**Selecting from crystals that contain sodium a crystal with a wanted volume per atom**

Which of these 14 crystals that contain sodium reaches a volume per atom of 31.274 Å³, within 0.800 Å³? Candidates are calculated singly with PET-MAD-S 1.6 in UPET.

The table below lists the mean atomic mass of each candidate, known in advance.

| candidate | structure | mean atomic mass (u) |
|---|---|---|
| K2NaCl3 | I4/mmm | 34.6 |
| NaLaTeSe | R3m | 92.1 |
| NaLiB2O4 | I-4 | 14.4 |
| Na2TaNbO6 | R-3 | 41.6 |
| Cs2NaYCl6 | Fm-3m | 59.0 |
| Na4Cd2CS2 | P4/mmm | 43.7 |
| Na3Li3Bi2 | P3m1 | 63.5 |
| NaScF4 | R-3m | 24.0 |
| Na6BiP | P-6m2 | 47.2 |
| NaSi | CsCl type | 25.5 |
| Cs2NaInI6 | P4/mmm | 116.5 |
| NaCuS | P4/nmm | 39.5 |
| KNaAlIn | F-43m | 51.0 |
| NaAg4I5 | C2/m | 108.9 |

Guide: in earlier results for crystals that contain sodium, the volume per atom is mostly larger where the mean atomic mass is higher. We start with NaSi: 20.352 Å³. To bring the value up, we choose a higher mean atomic mass. Cs2NaYCl6 has 59.0 u and gives 31.010 Å³. Its value matches 31.274 Å³ within the tolerance, so this is the crystal looked for.